For SrCaSbI (P4/mmm), the thickness of a film with (110) faces giving an electron affinity of 3.045 eV, within 0.004 eV, was sought. The runs used PBE+D3(BJ) in Quantum ESPRESSO. The crystal structures had been relaxed with PBEsol before these calculations. Runs were available for 6.6, 9.9, 13.2 and 16.5 Å, and only for these.

Starting at 13.2 Å, the calculation returned 3.157 eV. Too high so far. The direction could not be told from one run, so a run at 16.5 Å was added, which gave 3.166 eV.

Since the last change went in the wrong direction, the search turned to 9.9 Å. The result was 3.047 eV. The result lay within the tolerance of the target, so no further runs were made.

Every run mentioned above appears in the table that follows, ordered as it was carried out.

```
thickness (Å)  electron affinity (eV)
13.2                            3.157
16.5                            3.166
9.9                             3.047
```